Tuning the effective hole mass of Si3N4 (P31c) through the strain along [0001] under uniaxial stress

To find the strain along [0001] under uniaxial stress at which Si3N4 (P31c) attains an effective hole mass of 1.510 mₑ, within 0.010 mₑ, we performed a series of LDA calculations with SIESTA. Prior to these calculations, the crystal structures were relaxed with PBE. Since runs are possible only at -2.4, -1.2, 0, +1.2 and +2.4 %, the answer is restricted to these values.

We began at -1.2 %, where the calculation yields 1.293 mₑ.

As this falls short of the target and the direction of the dependence was not yet known, we made a second run at 0 % and obtained 1.357 mₑ.

Drawing a straight line through the last two points suggests that the target is reached at roughly +2.9 %. At the nearest available setting, +2.4 %, the calculation yields 1.512 mₑ.

This value lies within the tolerance, so the search was complete after three runs.

All calculations referred to in the preceding paragraphs are gathered in the table below, listed chronologically.

| strain (%) | hole mass (mₑ) |
|---|---|
| -1.2 | 1.293 |
| 0 | 1.357 |
| 2.4 | 1.512 |